### Si2GeO6 (C2): finding the biaxial strain in the (010) plane that gives the wanted mean nearest-neighbour distance

The question here is which biaxial strain in the (010) plane gives Si2GeO6 (C2) a mean nearest-neighbour distance of 1.616 Å, within 0.001 Å. I calculated it with rigid-ion Morse in LAMMPS. The only settings available for runs are 0, +1.2, +2.4 and +3.6 %.

Starting at 0 %, I get 1.610 Å. The result so far is too low. Since stretching a crystal usually moves its atoms apart, I moved to +1.2 %, which gives 1.613 Å.

From a linear estimate over the last two runs, the target should be near +2.4 %. The nearest setting I can use is +2.4 %: 1.616 Å. This meets the target of 1.616 Å within the tolerance, and I stopped after three runs.